Calculations with PBEsol in VASP 6.6.1 tell us at which biaxial strain in the (0001) plane the volume per atom of Sc12MnCoTe4 (P-62m) equals 21.309 Å³ within 0.030 Å³. Only the settings 0, +0.75, +1.5 and +2.25 % are available for a run, and the search stays within them.

The first run, at 0 %, gives 20.942 Å³.
The current result is too low. Since stretching a crystal usually gives it more volume, the next run moves to +1.5 %, which gives 21.328 Å³.
With this value inside the tolerance, no further run is needed.